**Search among films with (100) faces that contain oxygen for a given electron affinity**

Problem: which of 11 films with (100) faces that contain oxygen has an electron affinity of 3.669 eV, within 0.090 eV? The electron affinity is calculated with PBE in the unnamed plane-wave code, one candidate at a time.

Previous calculations provide the mean nearest-neighbour distance of all candidates. They are collected in the following table.

\begin{tabular}{lrrr}
\hline
candidate & crystal structure & film & mean nearest-neighbour distance (Å) \\
\hline
Ta2O5(100) & Cmmm & 7.7 Å & 1.9045 \\
Al2O3(100) & C2/m & 11.6 Å & 1.8002 \\
YTiO3(100) & Pnma & 5.7 Å & 1.9764 \\
In3Cu5O4(100) & P2 & 4.5 Å & 1.9398 \\
Sr2HfSnO6(100) & I4/m & 8.7 Å & 2.1233 \\
AlGaO3(100) & C2/m & 17.9 Å & 1.8210 \\
Ca4P2O(100) & I4/mmm & 9.0 Å & 2.5321 \\
ZnSiO3(100) & C2/m & 19.9 Å & 1.7989 \\
TiSiO4(100) & Cmmm & 12.6 Å & 1.7859 \\
MgCoO2(100) & Pmn2\_1 & 9.8 Å & 1.9179 \\
SrCaTi2O6(100) & – & 8 Å, O at the surface & 1.9965 \\
\hline
\end{tabular}

Among films with (100) faces that contain oxygen, a larger mean nearest-neighbour distance has mostly gone with a smaller electron affinity in earlier results. The search uses this as a guide.

For AlGaO3(100), the first candidate, the calculated electron affinity is 3.975 eV. The last result is too high, so the next candidate has a larger mean nearest-neighbour distance: Ta2O5(100), with 1.9045 Å. It gives 3.843 eV. A straight line through the last two results puts the target at a mean nearest-neighbour distance of about 2.0146 Å. Of the remaining candidates, SrCaTi2O6(100) comes nearest (1.9965 Å). It gives 3.642 eV. This crystal meets the target 3.669 eV within the tolerance, so it is the one sought. The search ends after three runs.